We want to find the biaxial strain in the (0001) plane at which Ti4NiPt3Ge4 (R3m) attains a density of 8.869 g/cm³, to within 0.030 g/cm³. This is done with a series of calculations using r2SCAN in VASP 6.6.1. A run is possible at each of -1.5, 0, +1.5 and +3 %, and these are the only settings we can use.

Starting at 0 %, we obtain 9.216 g/cm³. The result up to this point is too high. It is known that stretching a crystal usually lowers its density, so the setting has to be shifted accordingly, and with +3 % the calculation gives 8.869 g/cm³. This lies within the tolerance of the target, so the search ends here.